The biaxial strain in the (0001) plane at which HfNb3O8 (R-3m) reaches a set in-plane stress

Runs with r2SCAN in the unnamed plane-wave code are used to find the biaxial strain in the (0001) plane at which HfNb3O8 (R-3m) reaches an in-plane stress of 5.57 GPa. A deviation of up to 0.40 GPa is accepted. Calculations are available only at -2, -1, +1 and +2 %.

The first run is at -1 %. It gives -1.45 GPa. A result that is too low calls for a change of setting. The change is chosen because more stretching needs more tensile stress. +1 % is taken next. It yields 2.67 GPa. The last two runs define a straight line. It meets the target at about +2.4 %. The next run is at +2 %, the nearest available setting, and gives 5.65 GPa. This is within the tolerance. The search ends here.